We want the share of As replaced by Sb at which the mean nearest-neighbour distance of Al4AsP3 (R3m) reaches 2.394 Å, within 0.001 Å. SevenNet-0 calculations in SevenNet 0.13.0 answer this. We restrict the search to the settings we can compute, which are 0, 33.3, 66.7 and 100 %.

The search starts at 33.3 %, with a result of 2.389 Å.

This is below the target. We do not yet know the direction, so a second run at 66.7 % follows. It yields 2.394 Å.

We are within the tolerance now, and the search stops after two runs.